Using PBEsol in ABINIT 10.8.3, we calculate the in-plane stress of Ga3InN4 (Cm) at several values of the biaxial strain in the (100) plane until it reaches 5.092 GPa, within 1.000 GPa. Here the available settings are -3, -1.5, +1.5 and +3 %, and results exist for no others.

A first calculation at -3 % yields -11.805 GPa. The result up to now is too low. It is known that more stretching needs more tensile stress, so the setting should be changed in that sense, and we therefore try +1.5 %, obtaining 5.067 GPa. This meets the target of 5.092 GPa within the tolerance, which ends the search.